The question is at which biaxial strain in the (001) plane the volume per atom of La2Sb (I4/mmm) reaches 33.34 Å³, within 0.09 Å³. I approached it with PBE calculations in VASP. Runs are possible at -2, -1, 0, +1 and +2 % and at no other settings.

At 0 %, the calculation gives 32.90 Å³.

At this point the result is too low. It is known that stretching a crystal usually gives it more volume, so the search moves to +1 %. This gives 33.35 Å³.

That is close enough to the target of 33.34 Å³, and the search concludes after two runs.

If one interpolates between the runs, a value of exactly 33.34 Å³ corresponds to about +0.98 %.